**The pressure required for a set mean nearest-neighbour distance in PbSe (rock salt)**

The task is to determine the pressure that brings the mean nearest-neighbour distance of PbSe (rock salt) to 3.074 Å, allowing a deviation of 0.002 Å. Each run is a PBE calculation in GPAW. Consider only 0, 0.5, 1 and 1.5 GPa, since runs at any other setting are not possible here.

We begin at 0 GPa and obtain 3.104 Å. With the value too high, the next setting is chosen on the side indicated by the fact that pressure usually brings the atoms closer together. This is 1 GPa, and the result is 3.083 Å.

A straight line through the last two runs reaches the target at about 1.43 GPa. The nearest available setting is 1.5 GPa, which gives 3.073 Å. The tolerance is satisfied, and the search is complete.